The question for this part of the work was which of 9 crystals of space group P2_1/m reaches a bulk modulus of 43 GPa, within 1 GPa. We answered it with PET-OMat-S+D3(BJ) calculations in UPET, one candidate after another. The volume per atom of each candidate is known from earlier calculations and is listed in the table below.

```
candidate  volume per atom (Å³)
Sn2Se3S                   25.08
CdSCl                     22.31
BiSbSe2I2                 31.36
GaIn3Se4                  28.21
TiS3                      17.62
Ge2SnN4                   13.87
InBiSe3                   26.58
Hg2SeS                    25.45
In3BiS6                   22.86
```

Since earlier work on crystals of space group P2_1/m found that a larger volume per atom usually accompanies a lower bulk modulus, the candidates were chosen with this in mind.

Our starting point was Hg2SeS, for which the calculation gave 22 GPa.

The result was too low. We therefore chose a candidate with a smaller volume per atom, CdSCl with 22.31 Å³, and obtained 51 GPa.

Drawing a straight line through the two most recent results points to a volume per atom of roughly 23.18 Å³. Among the candidates left, In3BiS6 lies closest, at 22.86 Å³, and its calculation returned 40 GPa.

After three runs, the search closes without finding the crystal it was looking for. The rule behind the search, applied to the results so far, calls for a volume per atom between 22.31 Å³ and 22.86 Å³, but no candidate that remains untried lies within those bounds. Of the crystals computed, In3BiS6 came closest, with 40 GPa.